At which share of Pd replaced by Pt does the density of Pd2SiGe (Pmn2_1) come to 12.570 g/cm³, within 0.200 g/cm³? This was determined from PBE calculations in VASP 6.6.1. Only the settings 0, 37.5, 62.5, 75 and 100 % are accessible in the present set of runs.

We started at 62.5 %, which gives 10.987 g/cm³. Being too low, the result alone does not indicate the way to go, so we tried 0 % next and obtained 8.232 g/cm³.

From a straight line through the two most recent points, the target lies at roughly 98 %. At 100 %, the closest setting available, we obtain 12.643 g/cm³. This lies within the tolerance, and the search for 12.570 g/cm³ ended after three runs.

Below, each run discussed in this section is listed in the sequence in which it was made.

| share replaced (%) | density (g/cm³) |
|---|---|
| 62.5 | 10.987 |
| 0 | 8.232 |
| 100 | 12.643 |